## Control of the strain normal to the plane of Fe2Ni3Pt3 (P4mm) by the biaxial strain in the (001) plane

The strain normal to the plane of Fe2Ni3Pt3 (P4mm) should reach -1.4 %, within 0.3 %. The biaxial strain in the (001) plane needed for this is found from EAM calculations in LAMMPS. Calculations are available only at the following settings: -1.5, -0.75, +0.75 and +1.5 %.

Starting at -1.5 %, the value comes out as 2.9 %. Because a crystal that is stretched in a plane usually gets thinner across it and the value so far is too high, +0.75 % is the setting to try next. It gives -1.3 %. The value falls inside the tolerance around the target, -1.4 %, and the search ends.